We want the mean nearest-neighbour distance of BiClO (P4/nmm) at 2.561 Å, within 0.002 Å, and need the pressure that gets us there. Method: PBE+D3(BJ), program: Quantum ESPRESSO. The available settings are limited to 0, 2, 4 and 6 GPa, and the answer must be sought among these.

The first run, at 4 GPa, gives 2.548 Å. 0 GPa is the next setting to try, since the current value is too low and pressure usually brings the atoms closer together. It comes out at 2.574 Å. A straight line through the last two runs hits the target at about 2.0 GPa. The nearest available setting is 2 GPa, which gives 2.561 Å. That is within the tolerance, so the search stops here after three runs.